The question here is at which pressure the mean nearest-neighbour distance of HfSi2O6 (C222) reaches 1.637 Å, within 0.002 Å. We answer it with PBE calculations in VASP 6.6.1. The list of possible settings is short: 0, 4, 8 and 12 GPa. Nothing outside that list can be run.

We begin at 12 GPa, which gives 1.629 Å. Here the physics tells us where to go: pressure usually brings the atoms closer together. Our value is too low, so we step to 8 GPa and get 1.638 Å. That falls within the tolerance, so we are done. Interpolating between the runs, the value of exactly 1.637 Å would sit at about 8.44 GPa.